The question is at which pressure the density of YScAlN3 (C2/m) reaches 4.953 g/cm³, within 0.008 g/cm³. Calculations with PET-OMAD-S in UPET answer it. Runs are available only at 0, 1.5, 3 and 6 GPa.

The first setting is 6 GPa. It gives 5.075 g/cm³. So far the value is too high. It is known that pressure raises the density. The search therefore moves to 3 GPa, which gives 4.997 g/cm³. A straight line through the last two points crosses the target at about 1.3 GPa. The run at 1.5 GPa, the nearest setting, gives 4.956 g/cm³. This meets the target of 4.953 g/cm³ within the tolerance. The search is complete.